**On the strain along [100] under uniaxial stress needed for a given minimum direct gap in Al4Se3S3 (P2/m)**

To find the strain along [100] under uniaxial stress that brings the minimum direct gap of Al4Se3S3 (P2/m) to 1.39 eV within 0.01 eV, runs with HSE06@PBE in GPAW are made at several settings. The crystal structures had been relaxed with PBE+D3(BJ) before these calculations. Runs could be performed at -1.5, -0.75, 0, +0.75 and +1.5 % and at no other settings.

Starting at -0.75 %, the value obtained is 1.33 eV. A second run at +0.75 % is needed, because the value is too low and one run does not reveal which way to move. It gives 1.39 eV. Since this is within the tolerance of the target value, the search was complete after two runs.